Selection of a crystal with a required formation energy from crystals of space group F222

This entry records the search for a crystal, among 12 crystals of space group F222, with a formation energy of -0.133 eV/atom, within 0.030 eV/atom. The formation energy is calculated with LDA in VASP 6.6.1, one candidate at a time.

The following table lists the candidates together with their mean atomic mass, which is already known.

| candidate | mean atomic mass (u) |
|---|---|
| TiVSi2Ge2 | 50.0 |
| VNiSi2Ge2 | 51.8 |
| TiNbSi4 | 42.2 |
| Na4SeSO8 | 23.6 |
| Zn5Al3 | 51.0 |
| TiTaSi4 | 56.9 |
| ZrNiSi2Ge2 | 58.6 |
| HfTaSi4 | 78.6 |
| Al3Cd5 | 80.4 |
| HfNiSi2Ge2 | 73.1 |
| ZrWSi4 | 64.6 |
| TiVSi4 | 35.2 |

Earlier results for crystals of space group F222 show that those with a higher mean atomic mass mostly have a higher formation energy. This trend guides the choice of the next candidate.

1. Calculated first, TiVSi2Ge2 gives a formation energy of -0.473 eV/atom.
2. With the value too low, ZrNiSi2Ge2 is chosen next for its higher mean atomic mass of 58.6 u. The calculation returns -0.177 eV/atom.
3. Too low. The search turns to ZrWSi4, whose mean atomic mass of 64.6 u is higher, and finds -0.472 eV/atom.
4. Contrary to expectation, ZrWSi4 gives a value further from the target. The mean atomic mass is evidently not the only factor, and the search proceeds. With the value too low, HfNiSi2Ge2 is chosen next for its higher mean atomic mass of 73.1 u. The calculation returns -0.143 eV/atom.

The result is within the tolerance, and the search ends with this crystal.